# Finding a target net spin moment per atom among crystals that contain potassium

The task is to find, among 12 crystals that contain potassium, one whose net spin moment per atom is 0.404 μB within 0.010 μB. The net spin moment per atom comes from PBE calculations in CP2K 2026.2, run for one candidate at a time. For each candidate, the mean nearest-neighbour distance from earlier calculations is as follows.

```
candidate,structure,mean nearest-neighbour distance (Å)
K6CrIrF12,R-3m,2.265
KTiSO,Pmm2,2.237
K6CrRhF12,R-3m,2.258
K2MnTe2,Ibam,3.079
K2ReI6,Fm-3m,3.054
K4MnZnTe4,I222,3.060
KCrP2O7,C2,1.699
KTiSeO,Pmm2,2.277
K2ReCl6,Fm-3m,2.637
K2MgCrF6,I4/mmm,2.169
KTiTeO,Pmm2,2.356
KCrAs2O7,C2,1.840
```

Among crystals that contain potassium, a larger mean nearest-neighbour distance has mostly gone with a larger net spin moment per atom in earlier results, so the next candidate is chosen accordingly.

For KCrP2O7, the first candidate, the result is 0.273 μB. Since the value falls short, a candidate with a larger mean nearest-neighbour distance comes next. That is K2MgCrF6 (2.169 Å), which gives 0.400 μB. That result is within the tolerance of the target, so this is the crystal the search was after.